### Determination of the pressure at which InAgPCl (P-6m2) attains a given volume per atom

The question to be answered is at which pressure the volume per atom of InAgPCl (P-6m2) reaches 24.27 Å³, within 0.20 Å³. It is answered by calculations with rVV10 in VASP 6.6.1. Calculations can be carried out at the following settings only: 0, 2, 4 and 6 GPa.

A first run is made at 2 GPa, and a value of 25.61 Å³ is obtained.

The next setting is fixed by the observation that pressure lowers the volume per atom. As the present value is too high, the run is made at 6 GPa. It gives 23.90 Å³.

Since the target falls between the values obtained at 2 GPa and 6 GPa, an intermediate setting, 4 GPa, is chosen. The result is 24.67 Å³.

No setting meets the tolerance. The neighbouring settings 4 GPa and 6 GPa give results on either side of 24.27 Å³, and the nearer of them, from 6 GPa, is 23.90 Å³. Linear interpolation between the two places the target at about 5.0 GPa.